The task is to find, among 10 crystals of three elements, a crystal with a bulk modulus of 49.59 GPa, give or take 6.00 GPa. Calculations with PET-OMAD-S, carried out in UPET, are made for one candidate after another.

Before the search begins, it helps to recall the mean nearest-neighbour distance of each candidate, which earlier calculations have already provided. These values are given in the following table.

| candidate | mean nearest-neighbour distance (Å) |
|---|---|
| Sc3GaC (Pm-3m) | 2.399 |
| La6MgIn (P4/mmm) | 3.510 |
| Ti5NbC3 (P31m) | 2.102 |
| ZrPd4Si (P-6) | 2.574 |
| Nb2As3P (Cm) | 2.574 |
| TlCuTe2 (I-42d) | 2.638 |
| Ta2SiC (P4/mmm) | 2.391 |
| Na2LiSb (P6_3mc) | 2.911 |
| Cd4TeSe3 (P-43m) | 2.664 |
| ScAlPd2 (Heusler) | 2.730 |

Since earlier results for crystals of three elements show that a larger mean nearest-neighbour distance mostly goes with a lower bulk modulus, the mean nearest-neighbour distance of each candidate serves as a guide in choosing which one to try.

1. The search begins with Sc3GaC, which yields 97.38 GPa.
2. Being above the target, the result points toward a larger mean nearest-neighbour distance, so we calculate Cd4TeSe3 (2.664 Å) and find 47.52 GPa.

For Cd4TeSe3 we obtain 47.52 GPa, close enough to 49.59 GPa, so the search is complete after two runs.